The target is a formation energy of -3.0868 eV/atom, within 0.0600 eV/atom. The candidates are 8 crystals of space group Pnma. They are calculated one after the other with MACE-MPA-0 in MACE.

Each candidate's mean atomic mass is already available. The table shows it:

| candidate | mean atomic mass (u) |
|---|---|
| CeNiSn | 106 |
| GaInO3 | 47 |
| Li2HClO | 13 |
| ZnSiO3 | 28 |
| RhGe | 88 |
| BiSeCl | 108 |
| FeAs | 65 |
| Al2SiO5 | 20 |

For crystals of space group Pnma, mean atomic mass and formation energy mostly rise together in earlier results. A higher mean atomic mass thus points to a higher formation energy. This rule is limited to crystals of space group Pnma.

1. For the first candidate, BiSeCl, the formation energy is -0.7432 eV/atom.
2. This is too high. The next candidate should have a lower mean atomic mass. Al2SiO5, at 20 u, gives -3.1018 eV/atom.

This is within the tolerance. The search is complete.